Among 11 crystals that contain tungsten, we look for a mean nearest-neighbour distance of 2.0519 Å, to within 0.0300 Å, running SevenNet-l3i5 in SevenNet 0.13.0 for one candidate after another. Listed below: the known mean atomic mass of all candidates.

```
candidate,structure,mean atomic mass (u)
Re2W3,R-3m,184.79
CsLiWO4,F-43m,55.38
Ta2WCN2,P3m1,97.63
TaAgW3,Cm,168.07
TaWMo,Fmm2,153.58
TaW3Si5,Cm,96.99
Pd4W,I4/m,121.90
CuPtW2,Pmm2,156.58
CoNiW2,Pmmm,121.33
CsW3O9,P6/mmm,63.72
CrW3O12,I4mm,49.72
```

Guiding the choice is a trend from earlier results for crystals that contain tungsten: those with a higher mean atomic mass mostly have a larger mean nearest-neighbour distance.

1. The first candidate is TaAgW3, and its mean nearest-neighbour distance comes out as 2.7403 Å.
2. With the value too high, CsW3O9 is tried next for its lower mean atomic mass of 63.72 u. Result: 2.0585 Å.

This is the crystal that was looked for. It meets 2.0519 Å, and the search needed two runs.